The aim is to identify, among 13 crystals of space group P4/mmm, a crystal whose formation energy is -3.0799 eV/atom to within 0.1000 eV/atom. Candidates are calculated one after another with r2SCAN using VASP. The mean nearest-neighbour distance of each candidate is known from earlier calculations and is listed below.

| candidate | mean nearest-neighbour distance (Å) |
|---|---|
| Ba2LuCu3O6 | 2.070 |
| GaPt6Bi | 2.769 |
| Sr2HfTiO6 | 2.138 |
| Mg2ZnCdS4 | 2.625 |
| NiHg2 | 2.675 |
| HfPbSO2 | 2.322 |
| NbInPb2O6 | 2.157 |
| Mg3Ag2P2S | 2.636 |
| TaNbRu6 | 2.738 |
| Y6SnPb | 3.415 |
| CuPd2Sn | 2.773 |
| KSrNb2O6 | 2.171 |
| GePb3Te4 | 3.133 |

In earlier results for crystals of space group P4/mmm, the formation energy was mostly higher when the mean nearest-neighbour distance was larger. This tendency is used to select among the candidates.

The first calculation, for GePb3Te4, yields -0.3491 eV/atom.

To bring the result down, a crystal with a smaller mean nearest-neighbour distance is chosen, namely KSrNb2O6 at 2.171 Å, and it yields -3.0341 eV/atom.

With this result the target of -3.0799 eV/atom is met within the tolerance, and this crystal is therefore the answer.